This brief searches 13 crystals that contain strontium for one whose shear modulus is 18 GPa, to within 4 GPa. Each candidate is calculated in turn with r2SCAN, using the unnamed plane-wave code.

Earlier calculations give the formation energy for every candidate, as shown in the table.

```
candidate              structure  formation energy (eV/atom)
Sr2HfNbO6                 P4/mmm                      -3.320
SrCeO3                      P3m1                      -3.356
Sr2ZnAsP                  Cmc2_1                      -1.139
SrCaTe2                   P4/mmm                      -1.964
SrMnTeO6                    P312                      -2.052
BaSrMn2F12                  R-3m                      -3.358
Sr3TaGa3Si2O14              P321                      -2.926
BaSrGe2O6                 P4/mmm                      -2.371
SrTiO3          cubic perovskite                      -3.459
SrBiSbO6                    P312                      -1.783
SrCd                   CsCl type                      -0.345
SrCdSnH2                    P3m1                      -0.360
SrSi2                  CdI2 type                      -0.421
```

Earlier results indicate that, for crystals that contain strontium, the shear modulus is mostly lower where the formation energy is higher. The choice of candidates follows this pattern.

The search begins with Sr2ZnAsP. Its shear modulus is 30 GPa.

This is too high, so a crystal with a higher formation energy is tried next: SrSi2, whose formation energy is -0.421 eV/atom. It gives 39 GPa.

The rule of thumb did not hold for SrSi2, whose result lies further from the target. The formation energy alone does not decide the outcome, and the search continues. Since the value is too high, we turn to SrCd, with a higher formation energy of -0.345 eV/atom. The result is 17 GPa.

That matches the target of 18 GPa, so this is the crystal that was sought.